We require the share of Si replaced by Ge that brings the formation energy of SiO2 (P4_12_12) to -2.3326 eV/atom (tolerance 0.0600 eV/atom). Runs were made with the unnamed plane-wave code at the r2SCAN level. Only the settings 0, 25, 50, 75 and 100 % are available for calculation.

At 0 % the result is -3.0147 eV/atom.

Because the first setting was at the edge of the range and its value was too low, the remaining settings all lie in one direction. 50 % follows and returns -2.3688 eV/atom. That is close enough to the target, and the search stops at this point.